### Si (diamond): pressure required for a given lattice parameter a

This search determined the pressure at which the lattice parameter a of Si (diamond) equalled 5.308 Å within 0.006 Å, using spline MEAM in LAMMPS 22 Jul 2025. At no setting other than 0, 1.5, 3, 4.5 and 6 GPa was a run possible.

At 0 GPa, the starting point, the result was 5.431 Å.

The result up to this point was too high. Because pressure usually shortens the lattice parameters, the setting was changed to 3 GPa. This gave 5.372 Å.

From the last two runs, a linear estimate placed the target at roughly 6.3 GPa. The nearest setting available was 6 GPa, which gave 5.306 Å.

The result lay within the tolerance around the target of 5.308 Å, so no further run was made.